The aim is a strain normal to the plane of -0.24 % for ReO3 (ReO3 type), within 0.04 %, by changing the biaxial strain in the (001) plane. Each setting was calculated with PET-OMat-S, using UPET 0.3.1. Since the calculations can only be done at -2.4, -1.2, +1.2 and +2.4 %, the question really comes down to which of these settings gets closest.

A first run at +2.4 % gives -0.43 %. The current result is too low, and a crystal that is stretched in a plane usually gets thinner across it. Putting those two together, the next setting to try was -1.2 %. It gave 0.22 %.

If the value changed linearly, the target would be reached near +1.3 %. So the next run is at +1.2 %, the nearest setting available, giving -0.22 %. This is close enough to the target of -0.24 %, and the search ends after three runs.